## Search over biaxial strain in the (0001) plane for a chosen minimum direct gap of Al2SbAs (R3m)

Goal: a minimum direct gap of 0.387 eV for Al2SbAs (R3m), within 0.007 eV, by adjusting the biaxial strain in the (0001) plane. All runs use LDA in GPAW. In this workflow I am limited to the settings -1.5, -0.75, 0, +0.75 and +1.5 %.

I start at 0 %, which gives 0.429 eV.

That is too high, and one run does not tell me which way to go, so I make a second run at +0.75 %. It gives 0.391 eV.

This result is close enough to the target of 0.387 eV, and I end the search after two runs.